The question was which biaxial strain in the (010) plane gave Zr3Hf3C2N2 (Pm) a volume per atom of 14.256 Å³, within 0.030 Å³. It was answered with calculations using LDA in the unnamed plane-wave code. The workflow allowed runs at -0.8, 0, +0.8 and +1.6 % and at no other settings.

Starting at 0 %, the calculated value was 14.066 Å³. Because stretching a crystal usually gives it more volume, a result that was too low indicated which side to search next. The workflow ran +1.6 % and obtained 14.414 Å³. From the last two runs, a linear estimate placed the target near +0.87 %. The nearest available setting, +0.8 %, gave 14.240 Å³. This was within the tolerance of the target, and the search ended after three runs.

For reference, the runs described above are listed below in the order in which they were made.

\begin{tabular}{lr}
\hline
strain (\%) & volume per atom (Å³) \\
\hline
0 & 14.066 \\
1.6 & 14.414 \\
0.8 & 14.240 \\
\hline
\end{tabular}